## Finding the biaxial strain in the (0001) plane that gives WN (P6_3/mmc) a chosen volume per atom

We want the volume per atom of WN (P6_3/mmc) to come to 10.301 Å³, within 0.040 Å³, and ask which biaxial strain in the (0001) plane achieves this. The answer comes from r2SCAN calculations in VASP 6.6.1. Only the settings -3, -1.5, 0, +1.5 and +3 % are open to calculation, and no values in between can be tried.

We begin at 0 % and obtain 10.085 Å³. So far the value is too low. Physics gives a clear hint here: stretching a crystal usually gives it more volume. Following that hint, we move to +3 % and obtain 10.503 Å³.

A linear estimate from the last two runs puts the target near +1.6 %. The nearest setting we can use is +1.5 %, and it gives 10.298 Å³. This meets the tolerance, and no further runs are needed.

Here are all the runs from this section, arranged in the order in which they were performed.

```
strain (%)  volume per atom (Å³)
0                         10.085
3                         10.503
1.5                       10.298
```